Goal: find the biaxial strain in the (0001) plane at which Li3N (P6/mmm) has a density of 1.36 g/cm³, within 0.01 g/cm³. We use PBEsol calculations in Quantum ESPRESSO. Values are available at -2.4, -1.2, 0, +1.2 and +2.4 %. Other settings have no entries.

The search begins at +2.4 %, with a result of 1.28 g/cm³.

So far the result is too low. We know that stretching a crystal usually lowers its density. This points to 0 %, which gives 1.33 g/cm³.

The last two runs give a linear estimate of about -1.4 %. The next run is at -1.2 %, the nearest available setting. It gives 1.36 g/cm³.

This matches the target of 1.36 g/cm³ within the tolerance. The search stops after three runs.